# Finding the biaxial strain in the (11-20) plane that gives BP (wurtzite) a chosen mean nearest-neighbour distance

We ask at which biaxial strain in the (11-20) plane the mean nearest-neighbour distance of BP (wurtzite) reaches 1.9715 Å, within 0.0010 Å, and answer with r2SCAN calculations in the unnamed code. The answer has to come from a fixed set of settings, because runs are possible only at 0, +0.75, +1.5 and +2.25 %.

At 0 %, our first run yields 1.9591 Å. The value so far is too low. Since stretching a crystal usually moves its atoms apart, we move to +1.5 %, which gives 1.9690 Å. That brings us closer without reaching the target. We go further, to +2.25 %, which gives 1.9738 Å. Settings +1.5 % and +2.25 % are neighbours, and their results bracket 1.9715 Å. Neither result is close enough. We report +2.25 % as the closest, at 1.9738 Å, and a linear interpolation puts the target near +1.89 %.